Finding the biaxial strain in the (001) plane that gives ZnCd4Te5 (Imm2) a chosen volume per atom

The target is a volume per atom of 32.3 Å³ for ZnCd4Te5 (Imm2), with a tolerance of 0.1 Å³. Runs with bond-order in LAMMPS are made at different values of the biaxial strain in the (001) plane until it is met. Calculations are available only at -3, -2, -1 and 0 %.

The search begins at 0 %, which yields 32.6 Å³.

Because stretching a crystal usually gives it more volume, the search can respond to a value that is too high in a definite way. It continues with -2 %. That run gives 32.0 Å³.

Drawing a straight line through the two latest points places the target near -1.0 %. The run is made at -1 %, the nearest available setting, and gives 32.3 Å³.

This result is within the tolerance. No further run is needed.

Table 1 gathers the runs described in this section. Each row corresponds to one run, in the order performed.

\begin{tabular}{lr}
\hline
strain (\%) & volume per atom (Å³) \\
\hline
0 & 32.6 \\
-2 & 32.0 \\
-1 & 32.3 \\
\hline
\end{tabular}